Searching crystals with the rock-salt structure for a chosen maximum zone-centre phonon frequency without LO shift

Among 8 crystals with the rock-salt structure, which has a maximum zone-centre phonon frequency without LO shift of 95.2 cm⁻¹? We accept a deviation of 8.0 cm⁻¹. The maximum zone-centre phonon frequency without LO shift comes from r2SCAN+D3(BJ) calculations in VASP, one candidate at a time. The table below shows the mean nearest-neighbour distance of each candidate, as found in earlier calculations.

| candidate | mean nearest-neighbour distance (Å) |
|---|---|
| SiC | 2.005 |
| KI | 3.509 |
| AgCl | 2.749 |
| SnC | 2.364 |
| CsCl | 3.476 |
| KF | 2.643 |
| AgBr | 2.868 |
| AgI | 3.034 |

In crystals with the rock-salt structure, a larger mean nearest-neighbour distance tends to come with a lower maximum zone-centre phonon frequency without LO shift. Earlier results show this, and it steers the next pick.

The first candidate is SnC. Its maximum zone-centre phonon frequency without LO shift comes out as 286.0 cm⁻¹.

This lies above the target. We move to a larger mean nearest-neighbour distance and pick AgI (3.034 Å). It gives 66.1 cm⁻¹.

A straight line through the last two results puts the target at a mean nearest-neighbour distance of about 2.945 Å. The closest remaining candidate is AgBr, at 2.868 Å. It gives 91.9 cm⁻¹.

The target was 95.2 cm⁻¹, and this crystal meets it. We stop after three runs.